Which biaxial strain in the (100) plane gives Bi (Cmce) a strain normal to the plane of -0.8 %, within 0.2 %? This is found by calculation, with PBEsol in VASP 6.6.1. Calculations are limited to -1.5, -0.75, +0.75 and +1.5 %.

The search begins at -0.75 %, which gives 0.9 %. The value so far is too high. Since a crystal that is stretched in a plane usually gets thinner across it, the next setting is +1.5 %, on the side this points to. It gives -1.6 %. On a linear estimate the target lies at about +0.78 %. The nearest setting that can be used is +0.75 %. It gives -0.8 %. That is within the tolerance, so the search ends here.